Which of these 13 lead-doped crystals has a change in volume per atom of 2.970 %, to within 0.200 %? We work through them one at a time with r2SCAN in VASP 6.6.1.

The following table collects the distance to the site's neighbours of the candidates from earlier calculations.

```
candidate  crystal structure                      defect  mean distance to neighbours (Å)
CdPt3             Cu3Au type  Pb-doped, cell of 32 atoms                            2.870
LiHg               CsCl type  Pb-doped, cell of 32 atoms                            2.911
HfAl3                 I4/mmm  Pb-doped, cell of 36 atoms                            2.978
In2Ag9Au              P4/mmm  Pb-doped, cell of 24 atoms                            3.014
AlCuS2                 I-42d  Pb-doped, cell of 32 atoms                            2.648
AlGa2As2N              I-4m2  Pb-doped, cell of 30 atoms                            2.498
TiH2                fluorite  Pb-doped, cell of 24 atoms                            2.454
B6P                     R-3m  Pb-doped, cell of 28 atoms                            2.143
Sc2GaInO6                 R3  Pb-doped, cell of 40 atoms                            2.312
ScTaO4                  P2/c  Pb-doped, cell of 24 atoms                            2.292
Nb                       bcc  Pb-doped, cell of 32 atoms                            2.951
Ga2InAs2P               P3m1  Pb-doped, cell of 24 atoms                            2.692
Zr2Hf2C3N               R-3m  Pb-doped, cell of 32 atoms                            2.464
```

To pick candidates we lean on earlier results for lead-doped crystals: those with a larger distance to the site's neighbours mostly have a smaller change in volume per atom. We start with Pb-doped B6P, which gives 5.905 %. That is too high, so next we take a crystal with a larger distance to the site's neighbours: Pb-doped AlGa2As2N, whose distance to the site's neighbours is 2.498 Å. It gives 2.966 %. That meets the target of 2.970 % within the tolerance, and the search stops here.